### Solution: the biaxial strain in the (0001) plane needed for a given in-plane stress of Ba4Ta2O9 (P6_3/m)

At which biaxial strain in the (0001) plane does the in-plane stress of Ba4Ta2O9 (P6_3/m) reach 1.608 GPa, within 0.400 GPa? Calculations with PET-OMAD-S in UPET 0.3.1 answer this. Only the settings -2.4, -1.2, +1.2 and +2.4 % are available for the runs, so the answer has to be one of these.

Starting at -1.2 %, we obtain -1.785 GPa. The value so far is too low. Since more stretching needs more tensile stress, the next setting to try is +1.2 %, which gives 1.758 GPa. This is within the tolerance of the target, so the search ends here. If we interpolate between the runs, exactly 1.608 GPa corresponds to about +1.10 %.